The question was at which pressure the band gap of Hf2GeSnO8 (Immm) reaches 4.03 eV, to within 0.01 eV. I've tried to answer it with HSE06@PBE calculations in GPAW 26.7.0. These calculations start from structures relaxed earlier with PBEsol. I should mention that I'm limited to 0, 2.5, 5, 7.5 and 10 GPa, and runs at any other setting aren't possible.

The first run, at 0 GPa, gave 3.81 eV. The first run used a setting at one end of the range, and its result was too low. That leaves only the settings on one side, so I tried 5 GPa next, which gave 3.96 eV.

A linear estimate from the last two points puts the target at roughly 7.3 GPa, so the next run was at 7.5 GPa, the closest available setting, giving 4.03 eV. That falls within the tolerance, so no further runs were needed.

In case it's useful, here is the full set of runs, in the order they were done.

```
pressure (GPa)	band gap (eV)
0	3.81
5	3.96
7.5	4.03
```